We look for the pressure that brings the lattice parameter c of WTeO6 (P4/mmm) to 7.51 Å within 0.01 Å, calculating with PBEsol in the unnamed plane-wave code. We can perform runs at 0, 5, 10 and 15 GPa, but at no other settings.

The first run, at 15 GPa, gives 7.41 Å. Because pressure usually shortens the lattice parameters, a result that is too low tells us which side to search next. The protocol takes 5 GPa and obtains 7.51 Å. The deviation from the target is now within the tolerance. The search therefore ends after two runs.